Selection of a crystal with a given density from a set of crystals that contain carbon

Calculations with PET-OMat-S in UPET are used to find, among 10 crystals that contain carbon, a crystal whose density equals 5.613 g/cm³ to within 0.200 g/cm³. Only one candidate is calculated at a time. The following table gives the known mean atomic mass of each candidate.

| candidate | mean atomic mass (u) |
|---|---|
| YNbC2 (R-3m) | 51.5 |
| TiNb3C2N2 (P-6m2) | 47.3 |
| ZrHf2C3 (Cmcm) | 80.7 |
| GeSnC (P3m1) | 67.8 |
| ZrMoSiC (R3m) | 56.8 |
| Ti6C5N (C2/m) | 30.1 |
| HfTi2C3 (Immm) | 51.7 |
| ZrCrCN (R3m) | 42.3 |
| Hf2Nb4B3C2 (C2) | 71.4 |
| HfNb2CN2 (P-3m1) | 67.4 |

The choice of the next candidate was guided by earlier results for crystals that contain carbon, according to which the density mostly rises with the mean atomic mass. For HfTi2C3, the first candidate, the density is calculated to be 7.779 g/cm³. With the result above the target, Ti6C5N is selected next for its lower mean atomic mass of 30.1 u. This yields 4.958 g/cm³. As the value falls short of the target, a candidate with a higher mean atomic mass is chosen, namely TiNb3C2N2 (47.3 u), which yields 7.248 g/cm³. Since the value is too high, the search moves to a lower mean atomic mass. For ZrCrCN, with 42.3 u, 6.518 g/cm³ is obtained. The search for a crystal with 5.613 g/cm³ was ended after four runs. The results indicate that such a crystal should have a mean atomic mass between 30.1 u and 42.3 u, yet the untried candidates all lie outside this range. The closest result is that of Ti6C5N, 4.958 g/cm³.